The pressure is varied until the volume per atom of SrSnS3 (R3m) comes to 23.39 Å³, within 0.07 Å³. The runs use PBE in GPAW. The search is limited to the settings 0, 1, 2 and 3 GPa, since runs are possible there and nowhere else.

The first setting is 0 GPa, and it gives 24.68 Å³. So far the result is too high. It is known that pressure lowers the volume per atom. This points to 1 GPa as the next setting, which gives 24.18 Å³. Drawing a straight line through the last two results puts the target near 2.6 GPa. The next run is at 3 GPa, the nearest setting available, and gives 23.35 Å³. This result is close enough to the target, so no further run is needed.

The following table gives each run in sequence, from first to last.

| pressure (GPa) | volume per atom (Å³) |
|---|---|
| 0 | 24.68 |
| 1 | 24.18 |
| 3 | 23.35 |